# Locating a target minimum direct gap within a set of crystals of space group F-43m

Calculations with VASP 6.6.1 at the r2SCAN level were carried out candidate by candidate to find which of 15 crystals of space group F-43m has a minimum direct gap of 3.61 eV within 0.20 eV. All calculations were carried out on structures that had been relaxed beforehand using PBEsol. For every candidate, the mean atomic mass was available beforehand and is given below.

| candidate | mean atomic mass (u) |
|---|---|
| SrSeO4 | 38 |
| TaCdSbO6 | 57 |
| CsRbInAgBr6 | 92 |
| Si5GeN8 | 23 |
| NaTlGeF6 | 46 |
| TaPbSbO6 | 67 |
| SrCaZrTiO6 | 36 |
| Hf5GeN8 | 77 |
| GeSn5N8 | 56 |
| BaNaTiBiO6 | 51 |
| KLaHfPbO6 | 66 |
| ZrSiO4 | 31 |
| SnSiO4 | 35 |
| BaSrZrSnO6 | 53 |
| Li5BiO | 37 |

Among crystals of space group F-43m, a higher mean atomic mass has mostly gone with a smaller minimum direct gap in earlier results, and the choice of candidates is guided by this.

Calculated first, Li5BiO has a minimum direct gap of 0.66 eV. Since the result falls short of the target, we moved to a lower mean atomic mass and calculated Si5GeN8 (23 u), obtaining 4.14 eV. On a linear estimate, the target should be met at a mean atomic mass near 25 u. ZrSiO4, with a mean atomic mass of 31 u, is the nearest of the remaining crystals and gives 5.46 eV. The result for ZrSiO4 runs counter to the rule of thumb and lies further from the target, so the mean atomic mass does not settle the matter by itself. Being too high, this led us to a candidate with a higher mean atomic mass, namely SrCaZrTiO6 (36 u), for which the calculation gives 2.94 eV. On a linear estimate from the two most recent results, the target corresponds to a mean atomic mass near 35 u. The closest remaining candidate is SnSiO4, at 35 u. Its result is 3.71 eV. This matches the target of 3.61 eV within the tolerance, so this crystal is the one in question.